We look among 13 crystals of space group P-6m2 for one whose maximum zone-centre phonon frequency without LO shift is 114.33 cm⁻¹, to within 20.00 cm⁻¹. Each candidate is calculated separately with PBE in Quantum ESPRESSO 7.5. Known mean nearest-neighbour distances of the candidates, from earlier calculations:

```
candidate,mean nearest-neighbour distance (Å)
GaAlN2,1.9189
Sc2BeP2S,2.3146
MgSc2C2,2.1985
LiInO2,2.1115
Tl3I2Br,3.4756
YAlN2,2.1703
Sr2AgAuBi2,3.0917
Nb2CO,2.2506
Y2Te2Se,2.9534
MgZnNF,2.0523
WMoN2,2.1637
TaVN2,2.1340
Ti2PBr,2.5437
```

For crystals of space group P-6m2, earlier results point one way: a larger mean nearest-neighbour distance mostly comes with a lower maximum zone-centre phonon frequency without LO shift. The choice of candidate follows this.

Y2Te2Se first. Its maximum zone-centre phonon frequency without LO shift is 245.67 cm⁻¹.

Too high. So next a crystal with a larger mean nearest-neighbour distance: Sr2AgAuBi2, whose mean nearest-neighbour distance is 3.0917 Å. It gives 124.74 cm⁻¹.

This crystal meets the condition, and the search ends here.